Among 15 films that contain silicon, we look for an ionisation energy of 8.03 eV, within 0.10 eV, and run LDA in VASP on one candidate at a time. The crystal structures stem from an earlier PBE relaxation. Previous calculations supply the band gap for each candidate, listed here.

```
candidate       crystal structure                     film  band gap (eV)
Si2SO3(0001)                    –    7 Å, S at the surface           2.63
K2SiBrF5(110)                   –  12 Å, Br at the surface           1.41
SiGe3(10-10)               P6_3mc         10.4 Å, H-capped           0.68
MgSiO3(11-20)                 R3c                    9.8 Å           3.28
SiGe5(100)                  I-4m2          8.1 Å, H-capped           0.90
Si3Sn(11-20)                  R3m         12.2 Å, H-capped           0.82
MgSiN2(010)                Pna2_1                   16.2 Å           2.98
Si2GeSn(11-20)               P3m1          4.1 Å, H-capped           2.62
SiGe(11-20)                  P3m1          4.0 Å, H-capped           2.04
Si3GeC2(100)                   C2                   10.2 Å           0.21
Si2Ge(11-20)                 P3m1          5.9 Å, H-capped           1.43
HfSiO4(110)                 F-43m                    5.9 Å           4.39
SiGe2(100)                 Pmn2_1          8.0 Å, H-capped           1.15
SiO2(0001)                      –    7 Å, O at the surface           3.39
HfSiC2(11-20)                 R3m                    9.9 Å           0.72
```

Earlier results for films that contain silicon show that those with a larger band gap mostly have a higher ionisation energy. This guides the choice of candidates. Our first calculation, on SiGe2(100), returns 4.69 eV. Too low. The next candidate, HfSiO4(110), has a larger band gap (4.39 eV) and yields 8.03 eV. The search therefore ends with this crystal after two runs.